Search of films that contain magnesium for a target band gap

Among 10 films that contain magnesium, one with a band gap of 2.5 eV, within 0.1 eV, is sought. Calculations use LDA in VASP, one candidate per run.

Known mean nearest-neighbour distances of the candidates, from earlier calculations, are as follows.

| candidate | crystal structure | film | mean nearest-neighbour distance (Å) |
|---|---|---|---|
| SrMgScCd(110) | – | 8 Å, Sr at the surface | 3.01 |
| Mg3Sn(0001) | – | 10 Å, Mg at the surface | 3.06 |
| Mg5Al6In4(11-20) | – | 7 Å, In at the surface | 2.88 |
| MgSnO3(11-20) | R-3 | 7.9 Å | 1.99 |
| LaMgSi(110) | I4_1md | 7.7 Å | 2.70 |
| SrCa2Mg3Sc3Cd3(110) | – | 8 Å, Ca at the surface | 2.99 |
| MgF2(001) | rutile | 6.0 Å | 1.88 |
| MgSe(001) | rock salt | 8.2 Å | 2.65 |
| Mg2SeS(11-20) | R3m | 18.2 Å | 2.43 |
| Mg3ZnS4(110) | P4/mmm | 5.1 Å | 2.46 |

Within films that contain magnesium, earlier results link a larger mean nearest-neighbour distance to a smaller band gap in most cases. The selection relies on this.

Starting with LaMgSi(110), the calculated band gap is 0.0 eV. The result is below the target, so the next candidate has a smaller mean nearest-neighbour distance: MgSnO3(11-20), at 1.99 Å. It gives 1.4 eV. Since the value falls short of the target, MgF2(001) is chosen next for its smaller mean nearest-neighbour distance of 1.88 Å. Result: 6.2 eV. The mean nearest-neighbour distance window set by the results and the search rule, 1.88 Å to 1.99 Å, contains no untried candidate, so the search ends without a match. The closest result was for MgSnO3(11-20), which gave 1.4 eV.